Searching among crystals that contain gallium for a chosen formation energy

The task is to find which of 12 crystals that contain gallium has a formation energy of 0.28 eV/atom, give or take 0.07 eV/atom. Each candidate is calculated in turn with r2SCAN, using VASP 6.6.1. For each of the candidates, the mean nearest-neighbour distance is known from previous calculations:

```json
[
  {"candidate": "Ga4As3P (Pmm2)", "mean nearest-neighbour distance (Å)": 2.41},
  {"candidate": "GaHO2 (Pnnm)", "mean nearest-neighbour distance (Å)": 1.40},
  {"candidate": "Ga3Ge2 (P4/mbm)", "mean nearest-neighbour distance (Å)": 2.68},
  {"candidate": "AlGa2As3 (I-4m2)", "mean nearest-neighbour distance (Å)": 2.46},
  {"candidate": "Al5GaSb3As3 (P3m1)", "mean nearest-neighbour distance (Å)": 2.52},
  {"candidate": "YGa3Cu4O8 (C2/m)", "mean nearest-neighbour distance (Å)": 1.90},
  {"candidate": "GaSnBr5 (Immm)", "mean nearest-neighbour distance (Å)": 2.58},
  {"candidate": "Al2Ga3SbAs3N3 (P31m)", "mean nearest-neighbour distance (Å)": 2.10},
  {"candidate": "Ga2In2SbAsP2 (Cm)", "mean nearest-neighbour distance (Å)": 2.47},
  {"candidate": "Ga3WMo2O12 (C2/m)", "mean nearest-neighbour distance (Å)": 1.91},
  {"candidate": "ScGaN2 (R3m)", "mean nearest-neighbour distance (Å)": 1.99},
  {"candidate": "ScGaIn2N4 (R-3m)", "mean nearest-neighbour distance (Å)": 2.24}
]
```

For crystals that contain gallium, earlier results suggest a useful rule: where the mean nearest-neighbour distance is larger, the formation energy is mostly higher too. This helps decide which candidate to try.

1. We start with Ga3WMo2O12. Its formation energy is -2.15 eV/atom.
2. To bring the value up toward the target, we take Ga3Ge2, with a larger mean nearest-neighbour distance of 2.68 Å. Its result is 0.31 eV/atom.

That result lies within the tolerance, which makes this crystal the one being sought. The search ends after two runs.